# Which of the crystals that contain oxygen has the wanted mean nearest-neighbour distance

Which of these 11 crystals that contain oxygen has a mean nearest-neighbour distance of 2.044 Å, within 0.020 Å? The mean nearest-neighbour distance is calculated with PBEsol in the unnamed plane-wave code, one candidate at a time.

Below is the mean atomic mass of each candidate, known beforehand.

```
candidate	mean atomic mass (u)
Li2SeO4 (P2_1/c)	22.41
LaLuO3 (Pnma)	72.38
MgZnW2O6 (R3)	55.34
Ba3As2O8 (R-3m)	53.06
SrZnSO (Cmcm)	50.26
BaSrTi2O6 (R3m)	41.67
Sc3CuO (Pm-3m)	42.88
ZnAlInO4 (Imma)	38.74
VO2 (Pnma)	27.65
Li4TiCO6 (C2)	15.30
MgCdO2 (R-3m)	42.18
```

The choice here is guided by earlier results for crystals that contain oxygen, where a higher mean atomic mass has mostly come with a larger mean nearest-neighbour distance. First up is VO2, with a result of 1.846 Å. The value falls short, so the search turns to Sc3CuO, whose mean atomic mass is higher at 42.88 u. Its result is 2.319 Å. A linear estimate based on the last two results gives a mean atomic mass of about 34.03 u. Since ZnAlInO4 is nearest among those left, at 38.74 u, it is calculated next and gives 1.973 Å. Drawing a straight line through the two latest results, the target should lie near a mean atomic mass of 39.59 u. The closest remaining candidate is BaSrTi2O6 (41.67 u), which yields 2.057 Å. That is close enough to 2.044 Å, which makes this the crystal the search was after.